## Memo: share of S replaced by Se needed to reach a target transverse speed of sound for NaInS2 (R-3m)

Question: at which share of S replaced by Se does the transverse speed of sound of NaInS2 (R-3m) reach 2.37 km/s, within 0.06 km/s? Calculations with PET-OMAD-S in UPET are used to answer it. Runs are available only at 0, 25, 75 and 100 %.

The first run, at 0 %, gives 2.69 km/s. Too high at the extreme setting means every candidate left lies on one side of it. The next run uses 25 % and returns 2.52 km/s. Since the last step moved toward the target without reaching it, the next run is at 75 %. Result: 2.24 km/s. For the neighbouring settings 25 % and 75 %, the results sit on either side of 2.37 km/s, but neither lies within tolerance. The search closes here without a match. Nearest is 75 % at 2.24 km/s, and linear interpolation suggests about 52 %.